We look for a crystal among 12 crystals that contain zinc with a shear modulus of 36.67 GPa. A result within 1.00 GPa counts. Each candidate is calculated on its own with SevenNet-0+D3(BJ) in SevenNet.

The table below lists the formation energy of each candidate. These values come from earlier calculations.

| candidate | structure | formation energy (eV/atom) |
|---|---|---|
| ZnIn2Se4 | Ama2 | -0.5740 |
| Mg2Zn3Cd2Se7 | R3m | -0.7904 |
| ZnCdBr4 | C2/m | -1.0669 |
| MgZnIn4O8 | F-43m | -1.7943 |
| ZnAl2Se2S2 | Cmm2 | -0.9556 |
| ZnCdSiGeO6 | R3 | -1.8665 |
| MgZn6O7 | R3m | -1.6537 |
| Zn2Cd2SeS3 | R3m | -0.7011 |
| MgZnCd2S4 | P3m1 | -0.9119 |
| ZnCd2O3 | Imm2 | -1.1746 |
| Zn5Te2Se2S | R3m | -0.5700 |
| MgSc4ZnO8 | F-43m | -3.2002 |

For crystals that contain zinc, earlier results show that the formation energy and the shear modulus mostly move in opposite ways. So a higher formation energy points to a lower shear modulus. I chose candidates with this in mind.

First we calculate MgZnCd2S4. It gives 18.40 GPa. Since the result is too low, we look for a lower formation energy. MgZn6O7 has -1.6537 eV/atom. Its result is 36.31 GPa. This result is within the tolerance, so the search is over. This is the crystal we wanted.